### A screen of crystals that contain cadmium by band gap

We looked for a crystal among 9 crystals that contain cadmium whose band gap is 6.098 eV, with a tolerance of 0.080 eV. Each candidate was calculated in turn with PBE0 in VASP 6.6.1. The structures we used were relaxed beforehand with a different method, PBE+D3(BJ). We already have the mean atomic mass for all candidates. It is given in the following table.

| candidate | structure | mean atomic mass (u) |
|---|---|---|
| CdCl2 | P4_2/nmc | 61 |
| CdF2 | rutile | 50 |
| Mg2CdHgI8 | Pm | 115 |
| MgCdCl4 | C2/m | 46 |
| CdCl2 | CdI2 type | 61 |
| MgCd2Cl6 | P-31m | 51 |
| MgCdI4 | P2_1/m | 107 |
| Mg2CdCl6 | P-31m | 42 |
| Mg2ZnCdCl8 | P-1 | 42 |

Previous results for crystals that contain cadmium suggest that the mean atomic mass and the band gap tend to move in opposite directions: a higher mean atomic mass mostly means a smaller band gap. We let this guide our choice. First we calculated MgCdI4: 4.215 eV. Since this is too low, the next candidate should have a lower mean atomic mass. We chose MgCd2Cl6 (51 u) and got 5.893 eV. That falls short of the target. Moving to a lower mean atomic mass, we tried MgCdCl4 at 46 u, which gives 6.078 eV. This matches 6.098 eV within the tolerance, so the search is over.